## Searching crystals that contain caesium for a target band gap

This search asks which of 15 crystals that contain caesium has a band gap of 2.394 eV, within 0.200 eV. We calculate the band gap with PBE0@PBE in GPAW 26.7.0, one candidate at a time. All structures use geometries that PBE relaxed beforehand. The table below lists the mean atomic mass of each candidate, which is already known.

```
candidate	mean atomic mass (u)
CsKAgSbCl6 (F-43m)	61
Cs2PtI3Cl3 (R3m)	105
Cs4HI2F (Cmmm)	101
Cs2Rb3KBr6 (Cmmm)	87
CsSrF3 (cubic perovskite)	56
Cs2InBiBrCl5 (I4mm)	85
CsSnPbI5 (Fmmm)	137
CsLiTa2O6 (R3m)	60
Cs3Rb3Br2O2 (Fmmm)	85
CsRbMg2Cl6 (P-6m2)	48
Cs2TeSe2 (Cmc2_1)	110
CsAlTeSe (Fmmm)	92
CsKGaAgF6 (F-43m)	46
Cs2NaYCl6 (Fm-3m)	59
Cs2Rb2Se3S3 (Cm)	77
```

Among crystals that contain caesium, a higher mean atomic mass mostly goes with a smaller band gap, according to earlier results. The search uses this to pick candidates.

We start with Cs2Rb2Se3S3, whose band gap comes out as 2.636 eV.

Since the value is too high, we move to a higher mean atomic mass and calculate Cs2InBiBrCl5 (85 u), which yields 2.532 eV.

This crystal reaches the target of 2.394 eV within the tolerance, and the search stops.